I searched for the biaxial strain in the (001) plane at which the density of NbV4Si3 (I4/mcm) comes to 5.804 g/cm³, with a tolerance of 0.010 g/cm³, running PBEsol in VASP 6.6.1. For this I'm restricted to runs at 0, +1.2, +2.4 and +3.6 %.

First I tried +3.6 %. That gives 5.622 g/cm³. The result so far is too low, and stretching a crystal usually lowers its density. That points to +2.4 %, and the run there gave 5.715 g/cm³. The straight line through the last two results hits the target around +1.3 %. The closest setting is +1.2 %, and that gives 5.809 g/cm³. That is within the tolerance, so I stopped there.